## A chosen minimum direct gap sought among crystals of space group Cmmm

It was to be found which of 9 crystals of space group Cmmm reaches a minimum direct gap of 2.1 eV, within 0.1 eV. For this, the candidates were calculated one at a time with PBE+D3(BJ), using Quantum ESPRESSO 7.5.

The mean nearest-neighbour distance of each candidate is known from earlier calculations and is listed below.

| candidate | mean nearest-neighbour distance (Å) |
|---|---|
| AlCuBr4 | 2.52 |
| CaHgF4 | 2.27 |
| NaAlBr4 | 2.55 |
| AuBiCl4 | 2.68 |
| CaZnF4 | 2.08 |
| Si3GeO8 | 1.79 |
| LiAlBr4 | 2.51 |
| Si3CO8 | 1.69 |
| SiGeO4 | 1.81 |

Among crystals of space group Cmmm, earlier results indicate that the minimum direct gap is mostly smaller where the mean nearest-neighbour distance is larger. This served as a guide in the search.

The first candidate taken was AuBiCl4, and its minimum direct gap came out as 0.9 eV.

To bring the result up, CaHgF4 was taken next, as its mean nearest-neighbour distance of 2.27 Å is smaller. It gave 2.6 eV.

To bring the result down, LiAlBr4 was taken next, as its mean nearest-neighbour distance of 2.51 Å is larger. It gave 2.4 eV.

Too high a result was obtained, and the next candidate, NaAlBr4, was picked for its larger mean nearest-neighbour distance of 2.55 Å. Its result is 2.2 eV.

With this value the target of 2.1 eV is reached within the tolerance, and this crystal was taken as the answer after four runs.